**Screening films with (0001) faces that contain oxygen for a given surface energy**

Which of 8 films with (0001) faces that contain oxygen has a surface energy of 2.4 J/m², within 0.1 J/m²? The surface energy is calculated for one candidate at a time, with SevenNet-0+D3(BJ) in SevenNet.

For each candidate, the mean nearest-neighbour distance was calculated earlier. These values appear below.

```
candidate     crystal structure    film  mean nearest-neighbour distance (Å)
Ga2O3(0001)                R-3c   6.7 Å                               1.8769
Al2O3(0001)                R-3c  10.8 Å                               1.8091
Gd2O3(0001)               P-3m1  17.5 Å                               2.3124
GaInO3(0001)                R-3  14.1 Å                               1.9988
In2O3(0001)                R-3c   4.8 Å                               2.0421
SnO2(0001)               P3_221   8.3 Å                               1.9610
SiO2(0001)               P3_221   9.1 Å                               1.5975
GeO2(0001)               P3_221   5.7 Å                               1.7101
```

In films with (0001) faces that contain oxygen, the mean nearest-neighbour distance and the surface energy mostly move in opposite directions, as earlier results show. Those with a larger mean nearest-neighbour distance thus tend to have a lower surface energy. This guided the search.

The first calculation, for GaInO3(0001), gives 1.3 J/m². The result is too low. The next crystal, SiO2(0001), has a smaller mean nearest-neighbour distance of 1.5975 Å. It yields 2.4 J/m². This crystal is the one sought. The search needed two runs in total.